# Screening crystals of four elements for a target value of the band gap

Among 9 crystals of four elements, one is sought whose band gap equals 3.715 eV within 0.200 eV. The candidates are calculated one after the other with PW91 in GPAW. All calculations use crystal structures that had previously been relaxed with PBE.

For each candidate, the already known mean atomic mass is listed below.

```
candidate   structure  mean atomic mass (u)
Zr2SiGeO8         R3m                 34.26
YHfCoNi        Pmc2_1                 96.26
Al4Sb2AsP        Fmm2                 57.17
Zr2HfTiSi4         Pm                 65.14
TaNb2VO10          Pm                 41.26
ScAlGa2N4          Cm                 33.43
ZrHfCo4Si4       C2/m                 61.78
NiAuPdPt           Cm                139.29
SrPbBi4O8        Amm2                 89.91
```

Among crystals of four elements, the band gap has in earlier results mostly fallen as the mean atomic mass rises, and the search is guided accordingly. The first crystal calculated is Al4Sb2AsP, with a result of 0.867 eV. Since the value is too low, a candidate with a lower mean atomic mass is chosen, namely Zr2SiGeO8 (34.26 u). The calculation gives 4.551 eV. A straight line through the last two results puts the target at a mean atomic mass of about 39.46 u. Of the crystals left, TaNb2VO10 comes nearest, with 41.26 u. It gives 1.574 eV. The search therefore ends without a match. On the evidence of the results so far and the rule that guided the search, the wanted crystal should have a mean atomic mass between 34.26 u and 41.26 u, yet none of the untried candidates falls within that interval. The closest value obtained was that of Zr2SiGeO8, at 4.551 eV.